### Screening crystals of space group P4/nmm by basal-plane phonon-limited resistivity at 300 K

This entry identifies which of 11 crystals of space group P4/nmm has a basal-plane phonon-limited resistivity at 300 K of 18.4 μΩ cm, within 0.7 μΩ cm. It calculates the basal-plane phonon-limited resistivity at 300 K for one candidate at a time with PBEsol in the unnamed plane-wave code.

For each candidate, the Drude plasma energy is already known from earlier calculations:

```
candidate	Drude plasma energy (eV)
TaRuGe	4.3
Cu2Sn	8.1
WSiGe	2.8
TiTaN	3.9
ZrAg	4.6
ZrTaSi	4.1
HfNbN	4.8
VSiGe	4.5
TiTaCu	5.3
TiGeSb	4.0
MgAlSi	7.0
```

The search relies on a trend from earlier results for crystals of space group P4/nmm: where the Drude plasma energy is higher, the basal-plane phonon-limited resistivity at 300 K is mostly lower. The first result, for Cu2Sn, is 5.7 μΩ cm. Too low. A candidate with a lower Drude plasma energy follows, namely TiTaCu at 5.3 eV, and yields 18.0 μΩ cm. The search ends here, after two runs, with this crystal as the answer.